Here's the question. We have 13 crystals that contain selenium. Which one has a transverse speed of sound of 1.93 km/s, within 0.02 km/s? We calculate the transverse speed of sound with PET-OMat-S in UPET, one candidate at a time. Earlier calculations gave the volume per atom for every candidate. The table lists them.

| candidate | volume per atom (Å³) |
|---|---|
| MgPb2Se2S (P-3m1) | 25.9 |
| In8CdHgSb8Se2 (Cm) | 35.5 |
| CdPb2Te2Se (P-3m1) | 31.3 |
| PtSnSe4 (Imma) | 26.5 |
| Cd5Hg3Se4S4 (R3m) | 28.3 |
| MnCuAgSnSe4 (I-4) | 25.8 |
| Sn7TeSe6 (C2/m) | 28.5 |
| Cu3AsSe4 (P-43m) | 22.1 |
| Zn2Cd2SeS3 (Fmm2) | 23.9 |
| Mg2Cd2Te2SeS (Pmm2) | 30.6 |
| SrAlGaSe4 (P4/nbm) | 27.8 |
| SnPb4TeSe4 (R3m) | 30.6 |
| Co2SbAsSe2 (P2_1) | 17.2 |

Earlier results on crystals that contain selenium tell us something. Volumes per atom and transverse speeds of sound mostly move in opposite directions there. A larger volume per atom points to a lower transverse speed of sound. That guides the search.

First candidate: CdPb2Te2Se. Result: 1.34 km/s. Below target. Next is Zn2Cd2SeS3, whose volume per atom is smaller, at 23.9 Å³. We get 2.26 km/s. Draw a straight line through the last two results. Target at a volume per atom of about 26.6 Å³. So we take PtSnSe4, whose volume per atom is 26.5 Å³. That gives 1.92 km/s. That matches 1.93 km/s. This is the one. It took three runs.